The aim is to find, among 11 crystals of space group Fd-3m, one with a minimum direct gap of 4.4 eV, within a tolerance of 0.1 eV. The calculations use HSE06 in VASP 6.6.1 and are done one candidate at a time. The crystal structures were relaxed beforehand with a different method, PBE. Before the search, we already know the mean atomic mass of each candidate, as listed below.

| candidate | mean atomic mass (u) |
|---|---|
| Y2Zr2O7 | 42.93 |
| Y2Ti2O7 | 35.05 |
| La2Si2O7 | 40.54 |
| SiO2 | 20.03 |
| TiO2 | 26.62 |
| VAgO3 | 41.36 |
| Ge3N4 | 39.13 |
| AgPO3 | 37.37 |
| TaAgO3 | 67.36 |
| AgNbO3 | 49.75 |
| Si3N4 | 20.04 |

The choice is guided by what earlier results show for crystals of space group Fd-3m: where the mean atomic mass is higher, the minimum direct gap is mostly smaller.

The search begins with TiO2, and the result is 4.8 eV. Since the result exceeds the target, the next choice is AgPO3, whose mean atomic mass of 37.37 u is higher. It yields 2.2 eV. Since the value falls short of the target, Y2Ti2O7 was taken next because of its lower mean atomic mass of 35.05 u. The result is 4.4 eV. That matches the target of 4.4 eV, so this crystal is the one sought.